**The volume per atom of Ca2ZrSnS6 (P2_1/c) as a function of biaxial strain in the (001) plane**

Our task is to find the biaxial strain in the (001) plane that brings the volume per atom of Ca2ZrSnS6 (P2_1/c) to 22.07 Å³, within 0.03 Å³. Each trial is a calculation with PBEsol, run in VASP. Not every setting can be computed. The runs are limited to -0.8, 0, +0.8 and +1.6 %.

Our first run is at 0 %. It yields 21.65 Å³.
Here the result is too low. Since stretching a crystal usually gives it more volume, we can tell where to look rather than guess. The next run uses +0.8 %, and it yields 21.86 Å³.
Following the straight line through the last two runs leads to about +1.60 %. So the next run is at +1.6 %, which yields 22.07 Å³.
We are now within the tolerance, and the search is complete.